### How to screen crystals that contain oxygen for a target minimum direct gap

In this example, the question is which of 13 crystals that contain oxygen has a minimum direct gap of 4.03 eV, within 0.20 eV. We calculate the minimum direct gap for one candidate at a time, using HSE06 in the unnamed plane-wave code. Before we start, let's look at the mean nearest-neighbour distance of each candidate, as found in earlier calculations.

<table>
<tr><th>candidate</th><th>mean nearest-neighbour distance (Å)</th></tr>
<tr><td>LuScAs2O8 (I-4m2)</td><td>1.769</td></tr>
<tr><td>Ge2Sb2O (Cmc2_1)</td><td>2.153</td></tr>
<tr><td>YAlCO (P6_3mc)</td><td>1.996</td></tr>
<tr><td>Sr2SnO4 (Cmce)</td><td>2.152</td></tr>
<tr><td>Sr2ZnWO6 (I4/m)</td><td>2.064</td></tr>
<tr><td>HfSnO4 (I4_1md)</td><td>2.065</td></tr>
<tr><td>SrBi2O6 (P-31m)</td><td>2.148</td></tr>
<tr><td>HfGeO4 (I4_1/a)</td><td>1.828</td></tr>
<tr><td>MgZrO3 (R-3)</td><td>2.037</td></tr>
<tr><td>Cd2SiO4 (I4/mmm)</td><td>1.923</td></tr>
<tr><td>LaAgO2 (R-3m)</td><td>2.142</td></tr>
<tr><td>Ti2N2O (I4/mmm)</td><td>1.876</td></tr>
<tr><td>SrCdO2 (P4/mmm)</td><td>2.453</td></tr>
</table>

For crystals that contain oxygen, earlier results show a common pattern: when the mean nearest-neighbour distance is larger, the minimum direct gap is mostly smaller. Let's use that to pick candidates.

We begin with HfGeO4. Its calculated minimum direct gap is 6.39 eV.

That is too high, so next is a crystal with a larger mean nearest-neighbour distance: Sr2ZnWO6, at 2.064 Å. It gives 4.81 eV.

A straight line through the last two results puts the target at a mean nearest-neighbour distance of about 2.181 Å. Among the crystals left, Ge2Sb2O comes nearest (2.153 Å), and it gives 0.68 eV.

From the last two results, a linear estimate points to a mean nearest-neighbour distance of roughly 2.081 Å. We try HfSnO4, whose mean nearest-neighbour distance of 2.065 Å is nearest, and obtain 4.11 eV.

Here we have found the crystal we wanted, after four runs.